# Search over biaxial strain in the (100) plane for a chosen maximum zone-centre phonon frequency without LO shift of ZrSiO4 (I4_1/a)

At which biaxial strain in the (100) plane does the maximum zone-centre phonon frequency without LO shift of ZrSiO4 (I4_1/a) reach 875 cm⁻¹, within 2 cm⁻¹? I answer this with PBEsol calculations in VASP. In this workflow I am limited to the settings -2, -1, 0, +1 and +2 %.

At -2 %, the first calculation yields 904 cm⁻¹.

Because the first run, at the end of the range, gave a value that was too high, I could only move in one direction. I chose 0 % and obtained 875 cm⁻¹.

This result is close enough to the target of 875 cm⁻¹, and I end the search after two runs.